Finding the pressure that gives CaS (rock salt) a chosen density

Using PBE+D3 in GPAW, we search for the pressure at which the density of CaS (rock salt) equals 2.812 g/cm³, give or take 0.020 g/cm³. Calculations are available only at 0, 1.5, 3 and 6 GPa, so the answer has to be one of these settings.

The first run, at 0 GPa, gives 2.621 g/cm³. 1.5 GPa is the next choice: the value is too low, and pressure raises the density. It yields 2.686 g/cm³.

Fitting a straight line to the last two runs puts the target at about 4.4 GPa. We take 3 GPa, as close as we can get, and find 2.746 g/cm³. A linear estimate based on the last two results gives about 4.6 GPa. The closest setting available is 6 GPa, and there the result is 2.856 g/cm³. The results for the adjacent settings 3 GPa and 6 GPa straddle 2.812 g/cm³, and neither is close enough. Of the two, 6 GPa is nearer, giving 2.856 g/cm³. Drawing a straight line between the two results, one would expect to reach the target at about 4.8 GPa.

The runs described above are listed below in the order in which they were carried out.

| pressure (GPa) | density (g/cm³) |
|---|---|
| 0 | 2.621 |
| 1.5 | 2.686 |
| 3 | 2.746 |
| 6 | 2.856 |